At which biaxial strain in the (100) plane does the volume per atom of Ga2InN3 (Cm) reach 12.369 Å³, within 0.030 Å³? PET-OMAD-S+D3(BJ) calculations in UPET 0.3.1 answer this. Runs are possible at -2, -1, 0, +1 and +2 %, and at no other setting.

We begin with -1 %. The result is 12.303 Å³. We know that stretching a crystal usually gives it more volume. With the current value too low, this points to +1 %, which yields 12.649 Å³.

The target lies between the results at -1 % and +1 %, so we run at 0 %, between them. It gives 12.474 Å³. We find no setting that satisfies the tolerance. The target 12.369 Å³ falls between the results of the adjacent settings -1 % and 0 %. The nearer one is -1 %, at 12.303 Å³, and a straight line through both results crosses the target at about -0.6 %.